At which biaxial strain in the (0001) plane does the in-plane stress of NiCu3 (R-3m) come to -2.696 GPa, within 0.300 GPa? We answer this with CHGNet 0.3.0 runs in the chgnet package. The setup allows runs at -1, -0.5, +0.5 and +1 % and at no other settings.

We begin with -0.5 %, which yields -1.339 GPa.

The current value is too high. Because more stretching needs more tensile stress, the search continues with -1 % and gets -2.711 GPa.

The result falls within the tolerance, and the search ends.

For exactly -2.696 GPa, interpolation between runs suggests about -0.995 %.